For GaIn2P3 (Imm2), the aim is to find the share of P replaced by As at which the lattice parameter b comes to 12.4552 Å within 0.0200 Å. Calculations with LDA, carried out in CP2K, settle the matter. Runs are possible at no settings other than 0, 16.7, 50, 83.3 and 100 %, so the question can be answered only to within the spacing of this set.

A first calculation at 100 % yields 12.5193 Å.

The search began at an end of the available settings, where the result proved too high. With every remaining option on the opposite side, the natural next step was 50 %, and it produced 12.3049 Å.

The last two runs, joined by a straight line, suggest that the target is reached at about 85 %. We therefore take 83.3 %, the nearest setting, and obtain 12.4556 Å.

This meets the target 12.4552 Å within the tolerance, which concludes the search after three runs.

The runs described above are collected in the following table in the order in which they were carried out.

```
share replaced (%)    b (Å)
100                 12.5193
50                  12.3049
83.3                12.4556
```